Take 9 crystals that contain carbon. We look for a density of states near the Fermi level of 0.31 states/eV per atom, with a tolerance of 0.01 states/eV per atom. We calculate one crystal after another with HISS+SOC in the unnamed plane-wave code. One thing is known in advance: the mean atomic mass. This table gives it for each candidate.

| candidate | mean atomic mass (u) |
|---|---|
| NbV2C (Cmcm) | 51.70 |
| TiTaAlC (P6_3mc) | 66.95 |
| Ta6CN2 (P-31m) | 125.08 |
| Nb6CN2 (P-31m) | 66.38 |
| ZrV2C (Cmcm) | 51.28 |
| V6CN2 (P-31m) | 38.41 |
| TaAlMoC (P6_3mc) | 78.97 |
| ZrTaAlC (P6_3mc) | 77.79 |
| TiV2C (Cmcm) | 40.44 |

For crystals that contain carbon, a higher mean atomic mass mostly goes with a lower density of states near the Fermi level. That is what earlier results show. So it guides which candidate we pick.

1. The first candidate is TiV2C. Its density of states near the Fermi level comes out at 0.44 states/eV per atom.
2. Too high. We move to TaAlMoC, whose mean atomic mass is higher at 78.97 u. That gives 0.31 states/eV per atom.

This meets 0.31 states/eV per atom within the tolerance. So the search has found its crystal.